Calculations with PBE+D3(BJ) in VASP 6.6.1 are used to establish the biaxial strain in the (0001) plane that gives GaSe (P6_3/mmc) an effective hole mass of 0.113 mₑ, to within 0.008 mₑ. Runs are limited to the following settings: -2.4, -1.2, 0, +1.2 and +2.4 %.

The first run, at 0 %, gives 0.216 mₑ. This is too high. Since one run does not show which direction to take, a second run is made at −2.4 %, giving 0.282 mₑ. On a straight line through the last two results the target lies near +3.7 %. This is approximated by +2.4 %, which gives 0.114 mₑ. The result agrees with the target, 0.113 mₑ, to within the tolerance. The search is therefore stopped.